We are given 12 crystals that contain tin and need one with a density of 5.5 g/cm³, to within 0.3 g/cm³. Candidates are calculated one by one using PBE in VASP. The table gives the known mean atomic mass of the candidates.

```
candidate,structure,mean atomic mass (u)
GeSnSb4Te8,P2/m,121.4
Cs2SnI3BrCl2,Cm,101.8
Si2GeSnS8,P3,42.0
Sn3Se2S,P-3m1,91.0
ScSi4Sn3,Pm-3m,64.2
Sn2SeS3,Ima2,68.8
LaTiAlSnO6,F-43m,42.8
CuAg11Sn4,Pmm2,107.8
SnO2,I4/m,50.2
Cu3Ag3Au2Sn4,P2/m,115.3
NbSiSnC,P3m1,62.9
Mg2SiSnP4,C2,39.9
```

Among crystals that contain tin, earlier results show that the density is mostly higher where the mean atomic mass is higher. This rule guides the search.

1. We begin with Mg2SiSnP4 and obtain 2.8 g/cm³.
2. As the value falls short of the target, the next candidate should have a higher mean atomic mass. This is ScSi4Sn3, at 64.2 u, which gives 4.8 g/cm³.
3. From a linear estimate, the target corresponds to a mean atomic mass near 72.7 u. The closest remaining crystal is Sn2SeS3, at 68.8 u, and its result is 4.5 g/cm³.
4. Here the rule of thumb fails: Sn2SeS3 lies further from the target, so more than mean atomic mass matters. The search proceeds. To bring the value up, the next candidate has a higher mean atomic mass: Sn3Se2S (91.0 u). It returns 5.6 g/cm³.

Here we have found the crystal in question, and no further run is needed.